Searching crystals that contain gold for a target elastic constant C12

The task is to find, among 13 crystals that contain gold, a crystal whose elastic constant C12 is 71.7 GPa within 4.0 GPa. Each candidate is calculated in turn with LDA, using SIESTA.

Before the search, the volume per atom of each candidate is known from previous calculations, as listed below.

| candidate | structure | volume per atom (Å³) |
|---|---|---|
| TaAu3S4 | P-43m | 24.709 |
| In2Au | antifluorite | 22.525 |
| AuSb2 | fluorite | 25.654 |
| MgAuP | P-62m | 16.801 |
| ZnAu3 | Cu3Au type | 15.973 |
| MgAu | CsCl type | 16.890 |
| Al2AuPd | Heusler | 14.572 |
| AuPd | P4/mmm | 15.266 |
| InAuO2 | R-3m | 14.345 |
| LiGaAu | half-Heusler | 17.612 |
| Ag3Au2 | R-3m | 16.397 |
| AgAu3 | Cu3Au type | 16.610 |
| AlAuTe2 | I-42d | 29.054 |

Guide for the search: in earlier results for crystals that contain gold, a larger volume per atom mostly came with a lower elastic constant C12.

1. The first candidate is Al2AuPd, with an elastic constant C12 of 153.9 GPa.
2. Above the target: the next choice is In2Au, with a larger volume per atom of 22.525 Å³, giving 73.7 GPa.

That meets the tolerance. The search ends here after two runs.